### Controlling the volume per atom of Y3AlCdS7 (P6_3) through the biaxial strain in the (0001) plane

The question is at which biaxial strain in the (0001) plane the volume per atom of Y3AlCdS7 (P6_3) reaches 20.43 Å³, within 0.02 Å³. Calculations with PBEsol in VASP provide the answer. Only the settings -0.75, 0, +0.75 and +1.5 % can be examined, as the runs are restricted to these values.

At -0.75 %, the initial run yields 20.27 Å³. It is known that stretching a crystal usually gives it more volume. As the result so far was too low, the search continued with +0.75 %, yielding 20.58 Å³. The straight line connecting the two latest results crosses the target at about +0.02 %, and the nearest available choice, 0 %, gives 20.43 Å³. This is close enough to the target of 20.43 Å³, and the search ended after three runs.